**Transverse speed of sound search among crystals that contain tantalum**

Task: find which of 16 crystals that contain tantalum has a transverse speed of sound of 4.3 km/s, within 0.1 km/s. Transverse speed of sound calculated one candidate at a time with r2SCAN in the unnamed plane-wave code.

Listed below: candidates and mean atomic mass (known beforehand).

| candidate | mean atomic mass (u) |
|---|---|
| Ta4NbC5 (P-6m2) | 87.68 |
| Ta2WN3 (R32) | 97.96 |
| Ta3Si (Pm-3n) | 142.73 |
| Ta3Nb (P4/mmm) | 158.94 |
| Ta2SiC (P4/mmm) | 100.50 |
| TaWSi2Ge2 (P4/mmm) | 94.37 |
| TaW2MoC4 (Pmm2) | 86.58 |
| TaNbMo (P3m1) | 123.27 |
| Ta2MoN3 (P-6) | 83.31 |
| Ta2Nb (CdI2 type) | 151.60 |
| TaAl2Ru3 (P4/mmm) | 89.69 |
| Ta3AlRu2 (P4/mmm) | 128.66 |
| TaPt5 (C2/m) | 192.73 |
| Ta2VB6 (R-3m) | 53.08 |
| HfTaC2 (P4/nmm) | 95.87 |
| Ta3Mo3CN5 (P2) | 76.06 |

Previous results for crystals that contain tantalum: higher mean atomic mass, mostly lower transverse speed of sound. Used to order the candidates.

Run 1, HfTaC2: transverse speed of sound 4.1 km/s. This is too low, so the next candidate has a lower mean atomic mass: Ta4NbC5, with 87.68 u. It gives 3.2 km/s. Away from the target with Ta4NbC5, contrary to what mean atomic mass suggested. Continuing the search. To bring the result up, Ta2VB6 is calculated next, with a lower mean atomic mass of 53.08 u. It gives 4.7 km/s. Estimate by straight line: mean atomic mass ≈ 62.31 u. Next Ta3Mo3CN5 (76.06 u): 4.4 km/s. Accepted as the crystal looked for. Total: four runs.